## Biaxial strain in the (001) plane needed to reach a target density for TaCoW2 (F-43m)

Using LAMMPS 22 Jul 2025 with EAM, we look for the biaxial strain in the (001) plane at which the density of TaCoW2 (F-43m) comes to 15.864 g/cm³, to within 0.020 g/cm³. Sampling is restricted to 0, +1, +2 and +3 %, with nothing in between.

First run: 0 %, giving 16.240 g/cm³. So far the result is too high. Because stretching a crystal usually lowers its density, the search turns to +2 %. The run there gives 15.978 g/cm³. A straight line through the last two runs reaches the target at about +2.9 %. The nearest available setting, +3 %, gives 15.858 g/cm³. This falls within the tolerance, so the search for 15.864 g/cm³ ends with three runs.